**The density of crystals that contain phosphorus: finding a match to a target**

The task: find which of 14 crystals that contain phosphorus reaches a density of 2.45 g/cm³, within 0.10 g/cm³, calculating one candidate at a time with MACE-MPA-0 in MACE 0.3.16.

The table lists the known mean atomic mass of every candidate.

```json
[
  {"candidate": "B6P", "structure": "R-3m", "mean atomic mass (u)": 13.7},
  {"candidate": "Nb8AsP7", "structure": "C2", "mean atomic mass (u)": 64.7},
  {"candidate": "B3PN2", "structure": "Imm2", "mean atomic mass (u)": 15.2},
  {"candidate": "Al5InP4N2", "structure": "Pm", "mean atomic mass (u)": 33.5},
  {"candidate": "SnP2", "structure": "Pa-3", "mean atomic mass (u)": 60.2},
  {"candidate": "K3NbAg6P2S12", "structure": "I222", "mean atomic mass (u)": 54.3},
  {"candidate": "BeGeP2", "structure": "R3m", "mean atomic mass (u)": 35.9},
  {"candidate": "Al2Ga4As5P", "structure": "P1", "mean atomic mass (u)": 61.5},
  {"candidate": "CaCd2SbP", "structure": "P3m1", "mean atomic mass (u)": 83.5},
  {"candidate": "Al3GaP2N2", "structure": "Pm", "mean atomic mass (u)": 30.1},
  {"candidate": "InBAsP", "structure": "Pmn2_1", "mean atomic mass (u)": 57.9},
  {"candidate": "ZrCuSiP", "structure": "P4/nmm", "mean atomic mass (u)": 53.5},
  {"candidate": "Al5As2P2N", "structure": "R3m", "mean atomic mass (u)": 36.1},
  {"candidate": "AlGa3P2N2", "structure": "Pm", "mean atomic mass (u)": 40.8}
]
```

Among crystals that contain phosphorus, a higher mean atomic mass mostly goes with a higher density, according to earlier results. The search uses this.

1. Calculated first, AlGa3P2N2 gives 4.37 g/cm³.
2. This is more than the target, which points toward a lower mean atomic mass. B6P, with 13.7 u, gives 2.52 g/cm³.

This is the crystal that was looked for, and the search ends.